The aim is to find the share of Se replaced by Te at which PdPt3Se8 (R-3) has a mean nearest-neighbour distance of 2.5608 Å, to within 0.0090 Å. I use MACE-MPA-0 in MACE. Runs are available at 0, 37.5, 62.5, 87.5 and 100 % and at no other settings.

At 62.5 %, the result is 2.6670 Å.

That is too high, and one run does not show which way to go, so I try 0 %. It gives 2.5666 Å. This meets the target within the tolerance, which ends the search after two runs.